To find which of 14 crystals that contain cadmium has a minimum direct gap of 3.01 eV within 0.10 eV, candidates are calculated singly with PBE+D3(BJ) in VASP. The following values of formation energy come from earlier calculations on the candidates.

<table>
<tr><th>candidate</th><th>formation energy (eV/atom)</th></tr>
<tr><td>ZnCdSeS (P3m1)</td><td>-0.6240</td></tr>
<tr><td>ZnCdCl4 (C2/m)</td><td>-1.1698</td></tr>
<tr><td>CdPtBr6 (R-3m)</td><td>-0.6392</td></tr>
<tr><td>Cd3Te2Se (P3m1)</td><td>-0.3994</td></tr>
<tr><td>CdSnO2 (Cm)</td><td>-1.2261</td></tr>
<tr><td>AlInCdS4 (R3m)</td><td>-0.7771</td></tr>
<tr><td>CdBiClO2 (P2_1/m)</td><td>-1.2725</td></tr>
<tr><td>Cd2PbI6 (R3m)</td><td>-0.8769</td></tr>
<tr><td>MgCdCl4 (C2/m)</td><td>-1.5817</td></tr>
<tr><td>CdS (rock salt)</td><td>-0.6237</td></tr>
<tr><td>MgZn2CdTe4 (P-4m2)</td><td>-0.4628</td></tr>
<tr><td>HfCdCl6 (R3)</td><td>-1.6616</td></tr>
<tr><td>Cd2BrCl3 (P3m1)</td><td>-1.1517</td></tr>
<tr><td>Cd3Pb5O8 (Imm2)</td><td>-0.9772</td></tr>
</table>

Among crystals that contain cadmium, a higher formation energy has mostly gone with a smaller minimum direct gap in earlier results. The search uses this to pick the next candidate.

The search starts with Cd2PbI6, which gives 2.20 eV.

The target lies above this value, so Cd2BrCl3, at a lower formation energy of -1.1517 eV/atom, is calculated next: 2.86 eV.

A straight line through the last two results puts the target at a formation energy of about -1.2142 eV/atom. CdSnO2 comes nearest among those left, at -1.2261 eV/atom, and gives 0.87 eV.

CdSnO2 goes against the rule of thumb and moves away from the target. Other factors than the formation energy play a part, and the search goes on. Since the value is below the target, HfCdCl6 is chosen for its lower formation energy of -1.6616 eV/atom. Its result is 3.73 eV.

By a straight line through the two latest results, the target lies near a formation energy of -1.5520 eV/atom. The nearest remaining candidate is MgCdCl4, with -1.5817 eV/atom, which gives 4.07 eV.

With MgCdCl4, the result moves the wrong way despite the rule of thumb, so the formation energy does not explain everything. The search proceeds. With the value too high, the next candidate is CdBiClO2, with a higher formation energy (-1.2725 eV/atom). It yields 3.07 eV.

This is the crystal sought. The search took six runs.